# Screening palladium-doped crystals for a target maximum gap near the Fermi level

Which of 12 palladium-doped crystals has a maximum gap near the Fermi level of 1.491 eV, within 0.100 eV? The maximum gap near the Fermi level is calculated with HSE06 in the unnamed code, one candidate at a time. The change in volume per atom of the candidates, from earlier calculations, is as follows.

```
candidate,crystal structure,defect,change in volume (%)
Si3N4,P31c,"Pd-doped, cell of 28 atoms",2.55
SiO2,P3_221,"Pd-doped, cell of 54 atoms",1.13
CuPN2,I-42d,"Pd-doped, cell of 64 atoms",0.76
Si2N2O,Cmc2_1,"Pd-doped, cell of 60 atoms",0.67
TiO2,I4_1/amd,"Pd-doped, cell of 30 atoms",0.37
CdSiP2,I-42d,"Pd-doped, cell of 40 atoms",-1.54
BaNiO3,P6_3mc,"Pd-doped, cell of 30 atoms",2.26
Bi2SeO2,I4/mmm,"Pd-doped, cell of 25 atoms",4.54
Hf3N4,I-43d,"Pd-doped, cell of 28 atoms",0.48
ZnTe,wurtzite,"Pd-doped, cell of 36 atoms",-0.41
MgO,rock salt,"Pd-doped, cell of 54 atoms",1.10
AlCuO2,P6_3/mmc,"Pd-doped, cell of 32 atoms",0.61
```

For palladium-doped crystals, earlier results show that change in volume per atom and maximum gap near the Fermi level mostly rise together: a larger change in volume per atom usually means a larger maximum gap near the Fermi level. The choice follows from this.

1. First, Pd-doped CdSiP2 is calculated. The result is 1.007 eV.
2. This is too low, so the next candidate should have a larger change in volume per atom: Pd-doped TiO2, with 0.37 %. It gives 3.316 eV.
3. This is too high, so the next candidate should have a smaller change in volume per atom: Pd-doped ZnTe, with −0.41 %. It gives 1.602 eV.

The search therefore ends without a match. Taken together, the results so far and the rule that guided the search place the change in volume per atom of the wanted crystal between −1.54 % and −0.41 %, yet none of the untried candidates falls in that range. The nearest value came from Pd-doped ZnTe, at 1.602 eV. This conclusion rests on three runs.